This memo records a search for the strain along [010] under uniaxial stress at which MgZn6O7 (C2/m) has a transverse strain of 0.4 %, within 0.1 %, using MACE-MPA-0+D3(BJ) in MACE. Calculations can be carried out for -2.4, -1.2, +1.2 and +2.4 % only, and at no other setting.

The first run, at +1.2 %, gives −0.4 %. The current value is too low. Since a crystal that is stretched in one direction usually shrinks across it, the next run uses −2.4 %. It gives 0.8 %. A straight line through the last two runs reaches the target at about −1.2 %. The nearest available setting is −1.2 %, which gives 0.4 %. This is within tolerance of the target, and the search ends.